**Search over share of Ni replaced by Cu for a target volume per atom of CoNi6Pt (P4/mmm)**

At which share of Ni replaced by Cu does the volume per atom of CoNi6Pt (P4/mmm) reach 12.1 Å³, within 0.1 Å³? Calculations with PBE in the unnamed plane-wave code are used to find it. Calculations are limited to 0, 16.7, 66.7, 91.7 and 100 %.

The first run, at 100 %, gives 12.4 Å³. Because the first run sat at the edge of the range and its value was too high, the search can only move in one direction. 91.7 % is next and yields 12.3 Å³.

From the last two runs, a linear estimate gives roughly 75.1 %. The closest setting that can be used is 66.7 %. It yields 12.1 Å³. This is within the tolerance, and the search ends after three runs.